**Finding the biaxial strain in the (001) plane at which WMoS4 (Pm) reaches a target band gap**

We sought the biaxial strain in the (001) plane at which the band gap of WMoS4 (Pm) reaches 1.274 eV, within 0.005 eV, using HSE06@PBE calculations in GPAW. Each structure had been relaxed with PBE+D3(BJ) before the present calculations. Within this study, runs can be made at -1, -0.5, 0, +0.5 and +1 % and at no other setting.

We started at 0 %, which gives 1.342 eV. To establish a direction after this too-high value, we calculated at −0.5 %, obtaining 1.362 eV. Going in the opposite direction, to +1 %, gives 1.276 eV. The result agrees with the target of 1.274 eV within the tolerance, so the search stopped here.